A target shear modulus among crystals that contain copper

Here 10 crystals that contain copper are searched for a shear modulus of 58 GPa, within 2 GPa, with one candidate at a time calculated by MACE-MPA-0 in MACE.

The table below summarises the volume per atom of the candidates, known from earlier calculations.

```
candidate           volume per atom (Å³)
InCu2Au2Sb (I4mm)                   18.9
Cu6RhIr (P-6m2)                     12.7
CoCuPt2 (Pmmm)                      13.7
Ga3CuP2Se2 (P-4m2)                  21.8
TiCu2Mo (Pmn2_1)                    14.1
GaInCuO4 (Imma)                     12.0
Al2InCu3O6 (C2/m)                   11.5
MgCuO2 (Cm)                         12.0
YZn2Cu (Heusler)                    17.7
ZnCu2GeTe4 (Aem2)                   28.4
```

Among crystals that contain copper, a larger volume per atom has mostly gone with a lower shear modulus in earlier results, and this guides the search. The search starts with GaInCuO4, which gives 46 GPa. With the result below the target, Al2InCu3O6 is chosen for its smaller volume per atom of 11.5 Å³. It gives 57 GPa. The crystal thus meets the target within the tolerance, and the search ended.